## Search over pressure for a target lattice parameter b of TaNbO4 (Cmmm)

At which pressure does the lattice parameter b of TaNbO4 (Cmmm) come to 6.99 Å? The tolerance is 0.01 Å. Runs are done with PBE in CP2K 2026.2. The choice is limited to 0, 3, 6 and 9 GPa. Runs at other settings are not possible.

The search starts at 0 GPa, which gives 7.02 Å.

The value so far is too high. It is known that pressure usually shortens the lattice parameters. So the next setting is 6 GPa. It gives 6.97 Å.

A straight line through the last two runs reaches the target at about 3.6 GPa. The nearest available setting is 3 GPa. It gives 6.99 Å.

This is close enough. The search is complete after three runs.